The aim is a minimum direct gap of 1.15 eV for AlGa3InP5 (R3m), with a tolerance of 0.01 eV. The required biaxial strain in the (0001) plane is located by a series of PBEsol calculations in SIESTA. The crystal structures had previously been relaxed with r2SCAN. The settings considered here are restricted to 0, +0.75, +1.5 and +2.25 %.

Starting at 0 %, the calculation gives 1.22 eV. The first calculation used the setting at one end of the range and gave a value above the target. The search was accordingly restricted to the remaining side, where +0.75 % yielded 1.15 eV. The target is thus reached within the tolerance, and the search was completed after two runs.